Which strain along [1-100] under uniaxial stress gives AlGaSbAs (P3m1) the volume per atom we want?

Using PBE in GPAW 26.7.0, we search for the strain along [1-100] under uniaxial stress at which the volume per atom of AlGaSbAs (P3m1) equals 27.354 Å³ within 0.030 Å³. Keep in mind that runs exist for 0, +1.2, +2.4 and +3.6 % only.

Our first run is at 0 %. The result is 26.987 Å³. At this point the result is too low, and stretching a crystal usually gives it more volume. The search therefore continues with +1.2 %, which yields 27.157 Å³. Drawing a straight line through the last two results, we expect the target at about +2.6 %. We run at the closest available setting, +2.4 %, and get 27.339 Å³. We are within the tolerance now, so the search stops here after three runs.